Searching among crystals of three elements for a given minimum direct gap

The goal is a minimum direct gap of 2.7 eV, to within 0.3 eV, among 11 crystals of three elements. Candidates are calculated one after another with mBJ in VASP 6.6.1. Relaxation of the structures had been done earlier, with PBEsol. Already available for every candidate is its mean atomic mass:

| candidate | structure | mean atomic mass (u) |
|---|---|---|
| Ag3PO3 | R3c | 57.51 |
| HgCdSe2 | P-4m2 | 117.74 |
| SiP2O7 | P6_3/m | 20.20 |
| HfWO5 | Pmma | 63.19 |
| ZrHfO4 | P2_1/c | 55.62 |
| GaBAs2 | R3m | 57.59 |
| MgZn2O3 | C2/m | 33.84 |
| MgSiO3 | C2/m | 20.08 |
| TiGeO3 | P4mm | 33.70 |
| Al2SiO5 | P-1 | 20.26 |
| MgZnO2 | Pm | 30.42 |

Among crystals of three elements, a higher mean atomic mass has mostly gone with a smaller minimum direct gap in earlier results, and the search uses this. The calculation for GaBAs2, the first candidate, yields 0.8 eV. Since that is too low, MgZn2O3, with a lower mean atomic mass of 33.84 u, is next. Result: 3.7 eV. The result is above the target. We move to a higher mean atomic mass and take ZrHfO4 (55.62 u), which gives 4.9 eV. With ZrHfO4 the result moved the wrong way, which shows that the mean atomic mass does not account for everything. Since that is too high, Ag3PO3, with a higher mean atomic mass of 57.51 u, is next. Result: 2.6 eV. This crystal matches the target value 2.7 eV, so the search stops after four runs.